### Pressure needed for the target mean nearest-neighbour distance of SiC (P6_3mc)

Using r2SCAN in VASP, we search for the pressure at which the mean nearest-neighbour distance of SiC (P6_3mc) equals 1.865 Å within 0.001 Å. Runs are possible only at 0, 2.5, 5, 7.5 and 10 GPa.

At 0 GPa, the first run gives 1.884 Å. So far the result is too high, and pressure usually brings the atoms closer together. The search therefore moves to 5 GPa, giving 1.871 Å.

By a straight line through the last two points, the target lies near 7.3 GPa. At 7.5 GPa, the closest available, the result is 1.865 Å. The target, 1.865 Å, is met within tolerance. Search complete.